# Target band gap for InTlS2 (I4/mcm): search over thickness of a film with (100) faces

The aim is to find the thickness of a film with (100) faces at which the band gap of InTlS2 (I4/mcm) reaches 1.49 eV, within 0.03 eV. This is determined by calculations with PBEsol in the unnamed plane-wave code. Calculations are available only at the following settings: 3.9, 7.7, 11.6 and 15.5 Å.

At 11.6 Å, the first run yields 0.95 eV. The result falls short of the target. To establish the direction, a second run is made at 15.5 Å. It gives 0.87 eV. Moving in the opposite direction, the next run at 3.9 Å gives 1.49 eV, as the previous step led away from the target. This is within the tolerance, and the search was stopped after three runs.